# Crystals of space group R-3m that contain oxygen: selecting by formation energy

Target: a formation energy of -3.0401 eV/atom, within 0.0700 eV/atom. Candidates: 13 crystals of space group R-3m that contain oxygen. Method: HSE06 in VASP, one calculation at a time. The mean atomic mass of each candidate is already known:

```json
[
  {"candidate": "SrCaO2", "mean atomic mass (u)": 39.92},
  {"candidate": "Sc4CuAg3O8", "mean atomic mass (u)": 43.44},
  {"candidate": "AlGaAg2O4", "mean atomic mass (u)": 47.06},
  {"candidate": "Cs2Ge2O3", "mean atomic mass (u)": 65.58},
  {"candidate": "Mg2Al3GaO8", "mean atomic mass (u)": 23.38},
  {"candidate": "Cs2Sn2O3", "mean atomic mass (u)": 78.75},
  {"candidate": "GaHO2", "mean atomic mass (u)": 25.68},
  {"candidate": "KInO2", "mean atomic mass (u)": 46.48},
  {"candidate": "Cs2Pb2O3", "mean atomic mass (u)": 104.03},
  {"candidate": "LiScO2", "mean atomic mass (u)": 20.97},
  {"candidate": "KGaO2", "mean atomic mass (u)": 35.20},
  {"candidate": "SrZnO2", "mean atomic mass (u)": 46.25},
  {"candidate": "CuScO2", "mean atomic mass (u)": 35.12}
]
```

Earlier data on crystals of space group R-3m that contain oxygen help here. Those with a higher mean atomic mass tend to have a higher formation energy. So the mean atomic mass points to the next candidate.

The first candidate is Cs2Ge2O3. Its formation energy comes out at -1.4002 eV/atom. Too high. Next comes a crystal with a lower mean atomic mass, LiScO2 (20.97 u). Result: -3.0170 eV/atom. The result is within the tolerance. The search ends with this crystal.